Exercise: matching a minimum direct gap within a set of crystals of four elements

Using the unnamed code and r2SCAN, the minimum direct gap of 13 crystals of four elements is calculated candidate by candidate until one reaches 0.7 eV within 0.1 eV. These values were computed on structures relaxed beforehand with PBE. Already available for each candidate is its mean atomic mass, as listed here.

```
candidate    structure  mean atomic mass (u)
Pb2BrClF2         P4mm                    95
Y2Ni2BiSb          R3m                   104
Pb6Te2SeS3        C2/m                   139
GeSnTeSe           R3m                    99
CdHgPb3Se5        Imm2                   133
HgSnPb4S6        P-3m1                   112
YGaIn2O6            R3                    48
Sr2ZrPbO6       P4/mmm                    57
Pb4Te2SeS         Pmm2                   149
MgZn3Cd2O6          C2                    45
Sr2ZrHfO6       P4/mmm                    54
ScAgSO           I-4m2                    50
Zn2Cd2Te3Se        R3m                   102
```

To guide the choice, we use a trend from earlier results for crystals of four elements: those with a higher mean atomic mass mostly have a smaller minimum direct gap.

The first candidate is ScAgSO, whose minimum direct gap comes out as 1.3 eV. To bring the value down, Sr2ZrPbO6 is calculated (mean atomic mass 57 u, higher): 1.5 eV. The value for Sr2ZrPbO6 went the wrong way, which shows that mean atomic mass alone does not decide the outcome. We go on. To bring the result down, the search picks a crystal with a higher mean atomic mass: Pb2BrClF2 (95 u). It gives 3.5 eV. Here the rule of thumb fails: Pb2BrClF2 lies further from the target, so more than mean atomic mass matters. The search proceeds. To bring the result down, the search picks a crystal with a higher mean atomic mass: Pb4Te2SeS (149 u). It gives 0.7 eV. Here we have found the crystal in question, and no further run is needed.